Search over the strain along [010] under uniaxial stress for a target transverse strain of FeCoNi2B2 (Fmm2)

The aim is a transverse strain of -0.38 % for FeCoNi2B2 (Fmm2), within 0.08 %. The strain along [010] under uniaxial stress required is searched for with SevenNet-l3i5 in SevenNet. No settings other than -2.4, -1.2, +1.2 and +2.4 % were considered in the runs.

Starting at -2.4 %, a value of 0.79 % is obtained. It is known that a crystal that is stretched in one direction usually shrinks across it. As the current value is too high, -1.2 % is run next and gives 0.39 %.

The target is estimated at about +1.1 % by a straight line through the last two points. A run at +1.2 %, the nearest available setting, gives -0.37 %. With this, the tolerance is satisfied. In total, three runs were made.